At what biaxial strain in the (001) plane is the density of Ga2AsP (P-4m2) equal to 4.948 g/cm³, within 0.008 g/cm³? We answer with PBEsol runs in VASP. Runs are possible only at -3, -2, -1 and 0 %.

Run 1, at 0 %, gives 4.774 g/cm³. With the value too low and given that stretching a crystal usually lowers its density, the search moves to -1 %. Result: 4.828 g/cm³. A straight line through the last two runs reaches the target at about -3.2 %. The nearest available setting is -3 %, which gives 4.944 g/cm³. This is within the tolerance, and the search stops here, after three runs.